### Finding a crystal with the wanted electron affinity among films that contain yttrium

The target was an electron affinity of 2.8 eV, within 0.1 eV, and the candidates were 11 films that contain yttrium. I calculated them one at a time with HSE06@PBE in GPAW. All structures had been relaxed with PBE first, and the calculations here were done on those.

I started from the band gap values that earlier calculations had produced for the candidates:

```
candidate         crystal structure                     film  band gap (eV)
KYF4(11-20)                       –    8 Å, K at the surface            8.4
LaLu2YO6(11-20)                   –    8 Å, Y at the surface            4.2
KYS2(11-20)                    R-3m                    4.0 Å            4.1
YBiO3(11-20)                   P3m1                    5.6 Å            3.5
Y2Se2S(11-20)                 P-6m2                    8.8 Å            1.8
YInN2(100)                   P4/nmm                    6.9 Å            1.1
Y2Al2SeO5(11-20)                  –  11 Å, Se at the surface            3.9
YAlGaN3(100)                   P2_1                   15.3 Å            3.0
Y2SO2(11-20)                  P-3m1                    3.8 Å            3.9
Y2HfO5(001)                    Cmcm                   10.9 Å            4.5
YAlO3(11-20)                   R-3c                    5.3 Å            5.5
```

Among films that contain yttrium, earlier results showed band gap and electron affinity mostly moving in opposite directions: a larger band gap usually meant a smaller electron affinity. This guided the choice.

1. First I calculated LaLu2YO6(11-20). Its electron affinity was 1.5 eV.
2. Since the value was too low, I went for Y2Se2S(11-20), with a smaller band gap of 1.8 eV. It came out at 2.8 eV.

With this crystal inside the tolerance, the search was complete after two runs.